**Selecting by net spin moment per atom from a set of crystals of three elements**

Among 10 crystals of three elements, one with a net spin moment per atom of 1.38 μB, within 0.06 μB, is to be found. Candidates are calculated one by one with PBE in VASP 6.6.1. From earlier calculations we already know the density of states near the Fermi level of every candidate. These values are collected in the following table.

```
candidate  structure  DOS within 0.2 eV of the Fermi level (states/eV per atom)
YCo2Pb2       I4/mmm                                                      0.809
Cr2SbAs        P-6m2                                                      0.647
VPtSi          P-62m                                                      0.552
MnFe3Pd4      I4/mmm                                                      0.888
MnAlNi6       P4/mmm                                                      0.881
FeCo2Pd2      I4/mmm                                                      0.855
TaVC2          P-6m2                                                      0.572
Fe5CuRh4        P4/m                                                      1.003
SrMn2Si2        P4mm                                                      0.574
MnAlGa2      Heusler                                                      0.575
```

For crystals of three elements, earlier results suggest that the net spin moment per atom tends to be larger when the density of states near the Fermi level is higher. We let this guide the search.

The first candidate is MnAlGa2, and its net spin moment per atom comes out as 0.94 μB. Too low. We therefore choose Cr2SbAs, whose density of states near the Fermi level is higher (0.647 states/eV per atom), and find 1.34 μB. This crystal meets the requirement, and we stop here after two runs.